Selecting from crystals that contain gallium by band gap

This entry records a search among 15 crystals that contain gallium for one with a band gap of 1.23 eV, within 0.10 eV. Candidates are calculated one after another with r2SCAN, using GPAW. These calculations start from structures that had already been relaxed with PBE. Known values of mean atomic mass for the candidates are as follows.

```
candidate      structure  mean atomic mass (u)
AlGaInN3            P3m1                    42
AlGaIn8As4P6          P1                    75
Ga5InP6               Cm                    54
Al2Ga2Sb3As           Cm                    79
AlGa3SbAsP2          R3m                    62
ZnGa4CdO8           C2/m                    42
AlGa2InP4             Cm                    51
Ga3In3SbAs5           Pm                    87
GaAl3N4               Pm                    26
GaIn2P3               Cc                    65
Ga2InB3N6           P3m1                    31
GaCuSeS       I2_12_12_1                    61
Ga2InAsP2          I-4m2                    65
GaAlN2              Ima2                    31
Al2GaAsP2           Imm2                    43
```

Earlier results for crystals that contain gallium show that those with a higher mean atomic mass mostly have a smaller band gap, which guides the choice of candidate. The first candidate is GaAl3N4, with a band gap of 4.04 eV. As the result is too high, the search moves to a higher mean atomic mass, choosing AlGaIn8As4P6 (75 u). This gives 0.66 eV. The value is below the target. The next candidate has a lower mean atomic mass: GaIn2P3, at 65 u, which gives 1.24 eV. This is the crystal that matches 1.23 eV, so the search finishes here.